The question addressed here is at which biaxial strain in the (0001) plane the band gap of AlAsO4 (P3_121) comes to 3.758 eV within 0.005 eV. Calculations with PBE in GPAW provide the answer. Runs can be carried out at 0, +1, +2 and +3 %, and at no other setting.

The search begins at 0 %, where the result is 3.860 eV. The value from the first run, made at the end of the available range, is too high. The search accordingly moves to the settings that remain on one side, beginning with +2 %, which gives 3.793 eV.

A linear estimate from the last two results places the target near +3.0 %. The closest setting available, +3 %, yields 3.756 eV. This is within the tolerance, and the search ends after three runs.